Which biaxial strain in the (010) plane brings the density of WP2 (C2/m) to 9.467 g/cm³ within 0.010 g/cm³? Runs with PBEsol in GPAW 26.7.0 answer this. The search is limited to -0.5, 0, +0.5 and +1 %. Runs at other settings are not possible.

A first calculation at 0 % returns 9.407 g/cm³. The value so far is too low. Since stretching a crystal usually lowers its density, the next setting is -0.5 %. It gives 9.473 g/cm³. This is within the tolerance, so the search ends.